Screening crystals of three elements for a set value of band gap

This report tracks a search among 9 crystals of three elements for a band gap of 4.746 eV within 0.200 eV, using PBE+D3 in SIESTA, one candidate per run. The crystal structures were relaxed beforehand with PBEsol. The mean atomic mass of each candidate is already known:

| candidate | structure | mean atomic mass (u) |
|---|---|---|
| Si3GeO8 | C2 | 24 |
| MgZnO2 | P4/mmm | 30 |
| SiPbC2 | R3m | 65 |
| Na2Ag3Cl5 | C2/m | 55 |
| ZnSnO3 | R-3 | 46 |
| MgSiO3 | C2/c | 20 |
| SiGeO4 | P-42_1m | 27 |
| BaSrBi | Imm2 | 145 |
| Ga3As2P | P3m1 | 65 |

The choice is guided by earlier results for crystals of three elements: there, a higher mean atomic mass mostly means a smaller band gap. We start with Ga3As2P. Its band gap comes out as 0.996 eV. The value falls short, so we choose a lower mean atomic mass. MgSiO3, with 20 u, gives 4.682 eV. This crystal is therefore the one looked for. Search complete after two runs.